The task is to find, among 9 crystals that contain zinc, one with a minimum direct gap of 0.9 eV, give or take 0.1 eV. Each candidate is calculated in turn with PBE+D3(BJ) in Quantum ESPRESSO 7.5.

Each candidate's formation energy is already known from past calculations. The table gathers them in one place.

| candidate | structure | formation energy (eV/atom) |
|---|---|---|
| ZnCd2I6 | P-3m1 | −0.822 |
| ZnCdTe2 | P-4m2 | −0.342 |
| ZnCdI2Br2 | Pmm2 | −0.923 |
| ZnCd2Cl6 | C2/m | −1.211 |
| ZnSnSe2 | R3m | −0.397 |
| ZnCd2Cl6 | P-3m1 | −1.178 |
| Zn2BrCl3 | P3m1 | −1.142 |
| ZnO | rock salt | −1.324 |
| ZnGeN2 | R-3m | 0.090 |

Among crystals that contain zinc, a higher formation energy usually goes with a smaller minimum direct gap. The search uses this as a guide.

Starting with ZnCd2Cl6 (C2/m), we get 3.7 eV.

This is above the target. A candidate with a higher formation energy should help, and ZnCdTe2 has one, at −0.342 eV/atom. Its result is 0.9 eV.

That result is close enough to the target of 0.9 eV. The search ends with this crystal.